Target: an ionisation energy of 5.088 eV for Si (diamond), within 0.020 eV. The thickness of a hydrogen-capped film with (311) faces is varied. Runs use LDA in GPAW 26.7.0. Structures were relaxed with HSE06 before these calculations. Runs are available only at 6.6, 9.8, 13.1 and 16.4 Å.

The search starts at 13.1 Å. The result is 4.952 eV. The result is too low. One point does not give a direction. So the next run is at 6.6 Å, giving 5.298 eV.

Since the target falls between the runs at 6.6 Å and 13.1 Å, 9.8 Å is tried next. It gives 5.089 eV. That is close enough to 5.088 eV. Search done after three runs.